Finding the share of Ca replaced by Pb that gives CaS (rock salt) a chosen mean nearest-neighbour distance

Here the mean nearest-neighbour distance of CaS (rock salt) should come out at 2.860 Å, within 0.007 Å. The unknown is the share of Ca replaced by Pb. We search for it with PBEsol runs in VASP 6.6.1. Calculations can be run at 0, 25, 50, 75 and 100 %, and at no other setting.

We start at 50 %. The result is 2.891 Å. The result lies above the target, and one run gives no direction. So we also run at 25 %, which gives 2.859 Å. That is close enough to 2.860 Å. The search stops after two runs.